**Search over biaxial strain in the (001) plane for a target density of Zr2BrN2Cl (Pmm2)**

This section records a search for the biaxial strain in the (001) plane at which the density of Zr2BrN2Cl (Pmm2) equals 4.382 g/cm³ to within 0.007 g/cm³. All runs used PBE+D3(BJ) in GPAW. Calculations are possible at -0.8, 0, +0.8 and +1.6 % only, and at no other setting.

At 0 %, the first run gives 4.431 g/cm³. So far the value is too high. Since stretching a crystal usually lowers its density, I moved to +1.6 %, which gives 4.361 g/cm³. A straight line through the two latest runs points to about +1.12 %. The nearest available setting is +0.8 %, where I obtained 4.395 g/cm³. Between the adjacent settings +0.8 % and +1.6 %, the results bracket 4.382 g/cm³, but both miss it by more than the tolerance. The closest is +0.8 %, which gives 4.395 g/cm³. Interpolating linearly, I would expect 4.382 g/cm³ at about +1.11 %.